Search over the biaxial strain in the (0001) plane for Ga2O3 (R-3c), target band gap 2.10 eV, tolerance 0.05 eV. Method WC, program FLEUR. Structures: relaxed with PBEsol before these calculations. Only the following settings are open for runs: -3, -1.5, 0, +1.5 and +3 %.

First run at 0 %: 2.67 eV. Above target. To find the direction, a second run at +1.5 %: 2.41 eV. The last two runs, joined by a straight line, put the target near +3.3 %. At +3 %, the nearest setting, the result is 2.11 eV. The target was 2.10 eV, and this result is within tolerance. Done.